We want to find the pressure at which Sb (Pm-3m) has a mean nearest-neighbour distance of 3.0539 Å, within 0.0010 Å. To find it, we use calculations with AM05, carried out in SIESTA. Calculations are available only at the following settings: 0, 0.5, 1 and 1.5 GPa.

The first run, at 1.5 GPa, gives 3.0459 Å.

The value so far is too low. Since pressure usually brings the atoms closer together, the next setting should lie on the side this indicates, so we try 1 GPa. It gives 3.0533 Å.

With this, the target of 3.0539 Å is met within the tolerance, and the search is complete.